Si2N2O (Cmc2_1): the biaxial strain in the (001) plane needed for a target maximum zone-centre phonon frequency without LO shift

The aim is the biaxial strain in the (001) plane at which the maximum zone-centre phonon frequency without LO shift of Si2N2O (Cmc2_1) comes to 1047 cm⁻¹, within 4 cm⁻¹. The runs use LDA in the unnamed code. No setting other than 0, +1, +2 and +3 % can be run.

Starting at 0 %, the value is 1077 cm⁻¹. Starting from an end of the range gave a value that was too high. All remaining settings lie on one side, and +1 % is next. The result is 1059 cm⁻¹. Drawing a straight line through the last two points puts the target near +1.7 %. At +2 %, the nearest available setting, the value is 1037 cm⁻¹. The settings +1 % and +2 % are neighbours, and the target of 1047 cm⁻¹ falls between their results. Neither is within tolerance. The best available is +2 %, with 1037 cm⁻¹. Interpolation between the two suggests about +1.5 %.